Finding a target minimum optical phonon frequency within crystals of space group P3m1 that contain arsenic

Which of 14 crystals of space group P3m1 that contain arsenic has a minimum optical phonon frequency of 61.8 cm⁻¹, within 2.0 cm⁻¹? Candidates are calculated one by one with PET-MAD-S 1.6 in UPET 0.3.1.

Candidates and their bulk modulus, from earlier calculations:

```json
[
  {"candidate": "Ga3AsPN", "bulk modulus (GPa)": 92},
  {"candidate": "In6SbAs3P2", "bulk modulus (GPa)": 56},
  {"candidate": "Al3AsPN", "bulk modulus (GPa)": 95},
  {"candidate": "AlGa2AsP2", "bulk modulus (GPa)": 74},
  {"candidate": "In4AsP3", "bulk modulus (GPa)": 63},
  {"candidate": "Ga3As2P", "bulk modulus (GPa)": 67},
  {"candidate": "AlGa2As2P", "bulk modulus (GPa)": 69},
  {"candidate": "B3AsPN", "bulk modulus (GPa)": 188},
  {"candidate": "LuCuHgAs2", "bulk modulus (GPa)": 66},
  {"candidate": "Al2Ga4As3N3", "bulk modulus (GPa)": 104},
  {"candidate": "Ga6Sb3AsP2", "bulk modulus (GPa)": 60},
  {"candidate": "Al3Ga3AsP5", "bulk modulus (GPa)": 78},
  {"candidate": "Nb4As3C", "bulk modulus (GPa)": 177},
  {"candidate": "In4Sb2AsP", "bulk modulus (GPa)": 50}
]
```

The choice rests on earlier results for crystals of space group P3m1 that contain arsenic. There, the minimum optical phonon frequency is mostly higher where the bulk modulus is higher.

To begin, Al3Ga3AsP5 was calculated. It gives 48.6 cm⁻¹.

The last result is below the target, so the search moves to a higher bulk modulus. Al3AsPN, with 95 GPa, gives 85.4 cm⁻¹.

Linear estimate from the last two results: a bulk modulus near 84 GPa. Of the remaining candidates, Ga3AsPN, at 92 GPa, comes nearest. Result: 66.9 cm⁻¹.

The search ends without a match. Judging by the results so far and the rule behind the search, the wanted crystal should have a bulk modulus between 78 GPa and 92 GPa. None of the untried candidates falls in that range. The closest result was that of Ga3AsPN, at 66.9 cm⁻¹.